The question is at which share of Li replaced by Na the density of LiH (rock salt) reaches 1.188 g/cm³. A tolerance of 0.030 g/cm³ is allowed. Calculations with PBEsol in SIESTA answer it. The search is limited to the settings 0, 25, 50, 75 and 100 %.

A run at 0 % comes first. It returns 0.824 g/cm³. An extreme setting was tried first. The value there is too low. Only one direction is left open. Setting 50 % is run next. It yields 1.192 g/cm³. This matches the target of 1.188 g/cm³ within the tolerance. The search ends after two runs.